The formation energy of crystals that contain silver and the search for a target value

The aim is to find which of 14 crystals that contain silver has a formation energy of -0.3623 eV/atom, within 0.0900 eV/atom. The formation energy is calculated for one candidate at a time with SevenNet-l3i5 in SevenNet 0.13.0.

The mean atomic mass is already known for each candidate and is listed in the table below.

```
candidate	structure	mean atomic mass (u)
NbAg	Pmma	100
AgPt2Ir	C2/m	173
GaCu2Ag4Si	R-3m	82
Mg4Ag3Au	Im-3m	77
AlGaAg2S4	I-4	55
Hf2InAgO6	P4/mmm	68
YAg2P2	I4/mmm	73
KScAg4O4	I-4m2	58
YAgF4	R-3m	45
Nb2Ag2Se3O3	R3	69
Ag3SbO4	P-43n	64
Ag2Pd7	P-31m	107
Al4CoNiAg2	I4mm	55
Al3AgAs2Se2	P-4m2	62
```

Earlier results for crystals that contain silver show that those with a higher mean atomic mass mostly have a higher formation energy. This was used to guide the choice of the next candidate. The first candidate is AlGaAg2S4, and its formation energy comes out as -0.6427 eV/atom. The result is below the target, so we choose a crystal with a higher mean atomic mass, namely Ag3SbO4 (64 u). It gives -0.5499 eV/atom. A linear estimate from the last two results points to a mean atomic mass of about 82 u. The closest remaining candidate is GaCu2Ag4Si, with 82 u, which gives 0.1071 eV/atom. A straight line through the last two results suggests a mean atomic mass near 69 u. Of those remaining, Nb2Ag2Se3O3 (69 u) is closest, and it gives -1.0696 eV/atom. From a straight line through the last two results, the target should lie at a mean atomic mass of about 77 u. Mg4Ag3Au, at 77 u, is the nearest of those left and gives -0.3279 eV/atom. This crystal is therefore the one the search was looking for.